This section reports on a search for the biaxial strain in the (0001) plane at which Bi2Te3 (R-3m) attains a mean nearest-neighbour distance of 3.1003 Å, with a tolerance of 0.0010 Å. All runs use r2SCAN+D3(BJ)-ATM+SOC in the unnamed plane-wave code. Calculations can be carried out only at the following settings: -1.6, -0.8, 0, +0.8 and +1.6 %.

The initial run was made at 0 % and produced 3.1151 Å. Because stretching a crystal usually moves its atoms apart, a value that is too high indicates which side of the range to pursue. The run at -0.8 % was chosen on that basis and yields 3.1076 Å. On a straight-line estimate through the last two results, the target lies at about -1.58 %. The next run was therefore made at -1.6 %, the nearest possible setting, and gave 3.1004 Å. The tolerance is met, and the search is accordingly closed.